# The volume per atom of MgCu2SiO4 (P-3m1) as the pressure is varied

Using Quantum ESPRESSO and PBE, we look for the pressure at which the calculated volume per atom of MgCu2SiO4 (P-3m1) equals 10.283 Å³, allowing a deviation of 0.030 Å³. For this task, the runs have been set up at 0, 3, 6 and 9 GPa and at no other settings.

The first calculation, at 3 GPa, yields 10.737 Å³. Since the value is too high and pressure lowers the volume per atom, there is no need to test settings on the other side. The next run, at 6 GPa, produces 10.513 Å³. If we draw a straight line through the two most recent results, it meets the target near 9.1 GPa. We therefore run at 9 GPa, the closest setting we can use, and get 10.300 Å³. The result is within the accepted tolerance, so we can stop.